**The density of crystals that contain tantalum: a search for a wanted value**

We now ask which of 8 crystals that contain tantalum has a density of 10.2 g/cm³, within 0.2 g/cm³. The density is calculated with PBE in VASP, one candidate at a time.

For every candidate the mean atomic mass is known in advance, as listed below.

| candidate | structure | mean atomic mass (u) |
|---|---|---|
| LaTaGe2O8 | I-4m2 | 49.43 |
| KLiTa2Al2Bi2O12 | I4mm | 53.59 |
| TaAlCoCu | P4mm | 82.60 |
| TaAlN2 | P-6 | 58.99 |
| TaNbAsP | Pmm2 | 94.94 |
| Ca2TaBiO6 | Pmm2 | 56.61 |
| KTaO3 | R-3 | 53.61 |
| Ta5WN3 | Cm | 125.62 |

For crystals that contain tantalum, earlier results suggest a simple trend: the mean atomic mass and the density tend to rise together, so a higher mean atomic mass mostly means a higher density. We let this trend guide the search.

1. Our starting candidate is Ta5WN3. Its density turns out to be 15.7 g/cm³.
2. That lies above the target, so we look for a lower mean atomic mass. The choice is TaAlCoCu, whose mean atomic mass is 82.60 u, and the result is 10.2 g/cm³.

That matches the target of 10.2 g/cm³, so this is the crystal we wanted, and the search is complete after two runs.